Tuning the volume per atom of Te (Pm-3m): a search over pressure

The volume per atom of Te (Pm-3m) is calculated at several values of pressure with r2SCAN in VASP 6.6.1, until it reaches 31.5 Å³ to within 0.1 Å³. Runs can be carried out at 0, 1.5, 3 and 4.5 GPa, and nowhere in between.

At 0 GPa, the first calculation gives 32.4 Å³.

At this stage the result is too high. It is known that pressure lowers the volume per atom, so the search moved to 3 GPa, which gave 30.8 Å³.

A linear estimate from the last two runs puts the target at roughly 1.7 GPa. The closest setting available is 1.5 GPa, and it gives 31.5 Å³.

This meets the target within the tolerance, so the search is complete after three runs.